Biaxial strain in the (11-20) plane as a means of adjusting the volume per atom of InMo3Te3 (P6_3/m)

The question was at which biaxial strain in the (11-20) plane the volume per atom of InMo3Te3 (P6_3/m) comes to 24.77 Å³, within 0.02 Å³. We answered it with PBEsol calculations in VASP 6.6.1. Only the settings -0.5, 0, +0.5 and +1 % can be computed.

At 0 %, the first calculation gave 24.52 Å³. So far the result is too low. It is known that stretching a crystal usually gives it more volume. The search therefore moves to +1 %. There the value is 24.78 Å³. This lies within the tolerance of the target value. No further runs are needed. From interpolation between the runs, exactly 24.77 Å³ corresponds to about +0.962 %.